## WMoS4 (P-6m2) and biaxial strain in the (0001) plane: a step-by-step search for a wanted minimum direct gap

In this example we want to find the biaxial strain in the (0001) plane at which the minimum direct gap of WMoS4 (P-6m2) comes to 1.78 eV, within 0.02 eV. We answer this with calculations using PBE+D3(BJ) in GPAW. Only -2, -1, 0, +1 and +2 % are available as settings for the runs, and any answer must be chosen from among them.

The first run is made at 0 % and gives a value of 1.53 eV.

That lies below the target, and one run alone cannot tell us the direction. A second run at -2 % gives 1.77 eV. The result lies within the tolerance, which means the search is finished. Reaching 1.78 eV took two runs.